## Finding a crystal with a chosen minimum direct gap among crystals of space group P2_1/c that contain oxygen

We look for a crystal among 11 crystals of space group P2_1/c that contain oxygen whose minimum direct gap is 2.0 eV, to within 0.1 eV. Each candidate is calculated in turn with PBEsol, using SIESTA 5.4.2. The crystal structures used here had been relaxed beforehand with r2SCAN. For all candidates, the mean atomic mass is known in advance. The values are as follows.

| candidate | mean atomic mass (u) |
|---|---|
| Ba2Bi2O5 | 85.8 |
| ZrSnO4 | 45.7 |
| TaNO | 70.3 |
| HfSnO4 | 60.2 |
| LuYAl2O6 | 41.4 |
| K2CO3 | 23.0 |
| HfO2 | 70.2 |
| YScAl2O6 | 28.4 |
| LaYAl2O6 | 37.8 |
| NbSbO4 | 46.4 |
| BaZrAl2O6 | 37.9 |

Among crystals of space group P2_1/c that contain oxygen, a higher mean atomic mass has mostly gone together with a smaller minimum direct gap in earlier results. The search uses this as a guide. Starting with YScAl2O6, we obtain a minimum direct gap of 3.1 eV. This is too high, so a crystal with a higher mean atomic mass is next: HfSnO4, whose mean atomic mass is 60.2 u. It gives 2.4 eV. From a linear estimate through the last two results, the target lies near a mean atomic mass of 78.4 u. The closest remaining candidate is Ba2Bi2O5, at 85.8 u, which gives 2.0 eV. This crystal therefore meets the requirement, which completes the search.